Which of 11 crystals of three elements has a maximum zone-centre phonon frequency without LO shift of 400 cm⁻¹, within 20 cm⁻¹? The maximum zone-centre phonon frequency without LO shift is calculated with PBE in the unnamed plane-wave code, one candidate at a time. The table below lists the candidates together with their volume per atom, as obtained in earlier calculations.

| candidate | structure | volume per atom (Å³) |
|---|---|---|
| BaCaSi4 | P-3m1 | 23.39 |
| ZrHf3O8 | I-42m | 11.43 |
| ReTeS | F-43m | 22.00 |
| NbRuO4 | Cmmm | 11.46 |
| In2AsP | R3m | 27.99 |
| SiPbC2 | P3m1 | 14.35 |
| GaFe2Co | P4/mmm | 12.03 |
| CdCo6Ge6 | P6/mmm | 13.44 |
| MgSiN2 | R3m | 11.08 |
| ZnCuO2 | P-6m2 | 11.44 |
| MnHgS2 | P-4m2 | 24.24 |

The choice is guided by earlier results for crystals of three elements, in which the maximum zone-centre phonon frequency without LO shift is mostly lower where the volume per atom is larger.

The first candidate is MgSiN2, and its maximum zone-centre phonon frequency without LO shift comes out as 1029 cm⁻¹. Since the result is too high, a larger volume per atom is required. The candidate In2AsP (27.99 Å³) gives 289 cm⁻¹. A straight line through the last two results puts the target at a volume per atom of about 25.45 Å³. Of the remaining candidates, MnHgS2 comes nearest (24.24 Å³) and gives 273 cm⁻¹. For MnHgS2, the rule of thumb fails, as the result departs from the target. Other factors besides the volume per atom must play a part, and the search proceeds. As the value lies below the target, ReTeS is selected, having a smaller volume per atom of 22.00 Å³. It gives 435 cm⁻¹. A straight line through the last two results puts the target at a volume per atom of about 22.48 Å³. Of the candidates left, BaCaSi4 comes nearest, at 23.39 Å³. It gives 410 cm⁻¹. The target, 400 cm⁻¹, is met by this crystal, which is therefore the one sought.